Here we search for the biaxial strain in the (001) plane that gives Ti2CuAg (P4mm) a mean nearest-neighbour distance of 2.7152 Å, with a tolerance of 0.0009 Å, by running PBE calculations in the unnamed plane-wave code. Runs are available at -0.75, 0, +0.75 and +1.5 % and at no other settings.

To begin, we try −0.75 %. The result is 2.6977 Å.

The value so far is too low. We know that stretching a crystal usually moves its atoms apart, so the next setting to try is 0 %. It gives 2.7027 Å.

A straight line through the last two runs reaches the target at about +1.88 %. The nearest available setting is +1.5 %, which gives 2.7151 Å.

We are now close enough to the target of 2.7152 Å, and the search is complete after three runs.